Question: which of 14 crystals of three elements has an effective hole mass of 1.78 mₑ, within 0.09 mₑ? The effective hole mass is calculated with revTPSS in VASP, one candidate at a time.

Table: minimum direct gap for each candidate, from earlier calculations.

| candidate | structure | minimum direct gap (eV) |
|---|---|---|
| GaIn3S6 | R3 | 0.8 |
| ZrCdN2 | R-3m | 2.2 |
| Sr2ZrO4 | I4/mmm | 3.4 |
| VAg3O4 | C2/c | 1.1 |
| La2Sn2O7 | Fd-3m | 2.9 |
| NaLiS2 | P6_3/mmc | 1.1 |
| RbMgBi | P4/nmm | 0.5 |
| TaNbN2 | C2 | 0.6 |
| Na2HCl | R-3m | 4.6 |
| Na3NbS4 | I-43m | 1.9 |
| CsLuS2 | R-3m | 2.6 |
| SrTiO3 | cubic perovskite | 2.3 |
| LiBiO3 | R-3 | 1.5 |
| ZnCdTe2 | P-4m2 | 1.1 |

Since earlier results for crystals of three elements mostly pair a larger minimum direct gap with a larger effective hole mass, the search is guided by the minimum direct gap.

The first candidate is La2Sn2O7. Its effective hole mass comes out as 1.04 mₑ. Since the value is too low, the next candidate has a larger minimum direct gap: Na2HCl, with 4.6 eV. Result: 2.36 mₑ. The value exceeds the target, so the choice moves to a smaller minimum direct gap. Sr2ZrO4 (3.4 eV) gives 1.47 mₑ. All three runs are done, and none gives the wanted crystal. By the search rule and the results, its minimum direct gap should be between 3.4 eV and 4.6 eV, but no untried candidate falls there. The closest result was 1.47 mₑ, for Sr2ZrO4.